## Which biaxial strain in the (0001) plane gives the volume per atom we want for CsTaS3 (P6_3mc)

The question for this entry: at which biaxial strain in the (0001) plane does the volume per atom of CsTaS3 (P6_3mc) reach 27.754 Å³, within 0.100 Å³? We answer it with r2SCAN calculations in VASP. Runs are possible only at -2, -1, 0, +1 and +2 %.

A first calculation at 0 % yields 28.768 Å³. Our last value was too high, and since stretching a crystal usually gives it more volume, we know where to look next. The run at −2 % gives 27.692 Å³. This is within the tolerance, and the search is complete after two runs. By interpolation between the runs, 27.754 Å³ exactly corresponds to about −1.88 %.